At what thickness of a film with (110) faces does the electron affinity of HfSiO4 (I4_1/amd) come to 3.60 eV, within 0.03 eV? Calculations with PBE in GPAW 26.7.0 answer this. The runs are restricted to 4.7, 7, 9.4 and 11.7 Å.

At 11.7 Å the result is 3.37 eV. Since the result at the extreme setting was already too low, the search continues on the one remaining side with 9.4 Å, which gives 3.45 eV. The last step went the right way but not far enough, so 7 Å is next, giving 3.61 eV. This meets the target within the tolerance and concludes the search.